The aim is to set the strain along [0001] under uniaxial stress so that BaGa2H2 (P-3m1) reaches a transverse strain of 0.6 %, to within 0.1 %. Calculations with PET-MAD-S 1.6 in UPET are used for this. Only a fixed set of settings is allowed: -3, -1.5, +1.5 and +3 %.

At -1.5 %, the starting point, the value is 0.3 %.

The result so far is too low. Physics gives a guide here: a crystal that is stretched in one direction usually shrinks across it. Following it, we choose -3 % and obtain 0.6 %. This meets the target of 0.6 %. We stop here.